Runs with PET-OMat-S in UPET 0.3.1 were used to locate the pressure at which the lattice parameter a of B2SbAs (R3m) equals 3.50 Å to within 0.01 Å. Runs are restricted to the following settings: 0, 2, 4 and 8 GPa.

A first calculation at 4 GPa returns 3.54 Å.
So far the value is too high. The next setting follows from the fact that pressure usually shortens the lattice parameters, which points to 8 GPa. Its result is 3.50 Å.
That result is within the tolerance of the target, which ends the search.